Aim: find the share of Ge replaced by Si at which the formation energy of TiCoGe (P-62m) reaches -0.67 eV/atom, within 0.01 eV/atom. Calculations with MACE-MPA-0 in MACE 0.3.16 answer this. The choice of setting is limited to 0, 33.3, 66.7 and 100 %.

Start at 0 %. The run gives -0.61 eV/atom.

The first run used a setting at one end of the range. Its value was too high. Only settings on one side remain. The next run uses 33.3 %. It gives -0.66 eV/atom.

This lies within the tolerance. The search is complete after two runs.